This search varies the shear strain between [100] and [001] for ZnGeP2 (I-42d). The target is a mean nearest-neighbour distance of 2.3315 Å, give or take 0.0005 Å. The calculations use PBEsol in VASP. Runs are possible only at 0, +1.12, +2.25 and +3.38 %.

A run at +3.38 % comes first. It gives 2.3272 Å.

The first run at an extreme setting gave a value that was too low. This leaves settings on one side only. We therefore try +1.12 %. The result is 2.3331 Å.

A straight line through the last two runs reaches the target at about +1.7 %. The nearest available setting is +2.25 %. It gives 2.3305 Å.

The search ends without a match. Settings +1.12 % and +2.25 % are neighbours, and 2.3315 Å falls between their results. Neither lies within the tolerance. Closest is +2.25 %, which gives 2.3305 Å. Interpolating between the two results gives about +1.8 %.